At which biaxial strain in the (010) plane does the mean nearest-neighbour distance of Ca2TiPtO6 (C2/m) reach 2.0568 Å, within 0.0009 Å? Calculations with PBEsol in VASP 6.6.1 can answer this. Runs were possible at a fixed set of settings only. These were -1, -0.5, 0, +0.5 and +1 %.

At 0 %, the calculation gives 2.0471 Å.

It is known that stretching a crystal usually moves its atoms apart. With the value too low, the search turns to +1 %. The result there is 2.0563 Å. That is within the tolerance, and the search ends.